For Sr2WO5 (Pnma), the question is which biaxial strain in the (001) plane yields a minimum direct gap of 2.849 eV within 0.001 eV. Calculations with PBE, carried out in GPAW, provide the answer. It should be kept in mind that the calculations were restricted to 0, +1, +2 and +3 %.

The search opens with a run at 0 %, which gives 2.845 eV.

Starting from an end setting, the search obtained a value below the target, so only settings on the opposite side remain under consideration. Of these, +1 % is taken next and gives 2.852 eV.

It is not possible to reach 2.849 eV within the tolerance with the available settings. The two neighbouring settings 0 % and +1 % give results on either side of it, the closer being +1 % at 2.852 eV. Taking a straight line between them, the target would correspond to about +0.6 %.